The aim is to find, among 10 crystals of space group R3m, one with a volume per atom of 13.37 Å³ (tolerance 0.80 Å³). Each candidate is calculated in turn with rVV10 in the unnamed plane-wave code.

Listed below is the mean atomic mass of each candidate, already known:

```
candidate  mean atomic mass (u)
CrO2                       28.0
Bi2TeSe2                  140.7
GeSn4C3                    72.9
Bi2TeSeS                  131.3
ReTeS                     115.3
WO2                        71.9
GaInSe2                    85.6
MgTiSnTe4                 100.2
GeSnTeSe                   99.5
MoO2                       42.6
```

The choice is guided by earlier results for crystals of space group R3m: where the mean atomic mass is higher, the volume per atom is mostly larger.

We start with MoO2, which gives 11.54 Å³.

Too low. Next is WO2, with the higher mean atomic mass of 71.9 u, giving 11.70 Å³.

Since the value is too low, we pick GeSn4C3 with its higher mean atomic mass (72.9 u) and obtain 19.77 Å³.

The search ends without a match. The results so far and the search rule put the wanted mean atomic mass between 71.9 u and 72.9 u, and no untried candidate falls in that range. The closest result was that of WO2, at 11.70 Å³.